At which biaxial strain in the (001) plane does the in-plane stress of Cd4Te2SeS (Pm) come to 0.737 GPa, within 0.200 GPa? To answer this, PBEsol calculations are run in VASP at several settings. Only the settings -2.4, -1.2, +1.2 and +2.4 % can be computed.

Starting at +2.4 %, the calculation returns 1.525 GPa. The current result is too high. Since more stretching needs more tensile stress, the next setting is chosen on the side that corrects this, which is -1.2 %. It gives -0.791 GPa.

From the last two runs, a linear estimate puts the target at about +1.2 %. The run is made at +1.2 %, the nearest available setting, and gives 0.750 GPa. That is close enough to the target of 0.737 GPa, and the search stops after three runs.